## Search over strain along [100] under uniaxial stress for a set effective hole mass in NaYC2O6 (C2)

Target: an effective hole mass of 3.766 mₑ for NaYC2O6 (C2), within 0.009 mₑ. The setting varied is strain along [100] under uniaxial stress, and each run uses PBE in SIESTA 5.4.2. Calculations are restricted to -1.6, -0.8, 0, +0.8 and +1.6 %, with no values in between.

The first run, at 0 %, gives 3.663 mₑ. This is too low, and one run does not show which way to move, so a second run is made at +0.8 %. It gives 3.711 mₑ.

From the last two runs, a linear estimate places the target at roughly +1.72 %. The run at +1.6 %, the nearest setting, yields 3.760 mₑ. This is within the tolerance, so the search ends.